# Screening films with (0001) faces that contain cobalt by net spin moment per atom

Among 11 films with (0001) faces that contain cobalt, you look for a net spin moment per atom of 2.34 μB, with a tolerance of 0.06 μB. The calculations run one by one in Quantum ESPRESSO 7.5 with PBE.

Previous calculations supply the mean nearest-neighbour distance of all candidates, listed below.

<table>
<tr><th>candidate</th><th>crystal structure</th><th>film</th><th>mean nearest-neighbour distance (Å)</th></tr>
<tr><td>Fe3CoPt(0001)</td><td>–</td><td>8 Å, Pt at the surface</td><td>2.44</td></tr>
<tr><td>CoCu2(0001)</td><td>–</td><td>13 Å, Cu at the surface</td><td>2.52</td></tr>
<tr><td>MgCoCu(0001)</td><td>–</td><td>13 Å, Mg at the surface</td><td>2.52</td></tr>
<tr><td>Fe3Co2(0001)</td><td>–</td><td>8 Å, Co at the surface</td><td>2.37</td></tr>
<tr><td>Co(0001)</td><td>hcp</td><td>17.8 Å</td><td>2.46</td></tr>
<tr><td>Fe3CoNi(0001)</td><td>–</td><td>8 Å, Ni at the surface</td><td>2.38</td></tr>
<tr><td>FeCoPt(0001)</td><td>–</td><td>12 Å, Pt at the surface</td><td>2.50</td></tr>
<tr><td>CoCuAg(0001)</td><td>–</td><td>13 Å, Ag at the surface</td><td>2.52</td></tr>
<tr><td>CoCuAu(0001)</td><td>–</td><td>13 Å, Au at the surface</td><td>2.52</td></tr>
<tr><td>Fe3CoPd(0001)</td><td>–</td><td>8 Å, Pd at the surface</td><td>2.44</td></tr>
<tr><td>FeCo2(0001)</td><td>P-3m1</td><td>6.2 Å</td><td>2.49</td></tr>
</table>

The choice follows a trend from earlier results for films with (0001) faces that contain cobalt. Where the mean nearest-neighbour distance is larger, the net spin moment per atom is mostly smaller. The first candidate is Co(0001), and its net spin moment per atom comes out as 1.68 μB. To raise the value, you take Fe3CoPt(0001), with a smaller mean nearest-neighbour distance (2.44 Å), and obtain 2.12 μB. Since the value falls short of the target, Fe3CoNi(0001) comes next, with a smaller mean nearest-neighbour distance of 2.38 Å. It gives 2.12 μB. The value is too low. Next is Fe3Co2(0001), whose mean nearest-neighbour distance of 2.37 Å is smaller, and the result is 2.32 μB. That matches the target of 2.34 μB, and the search ends after four runs.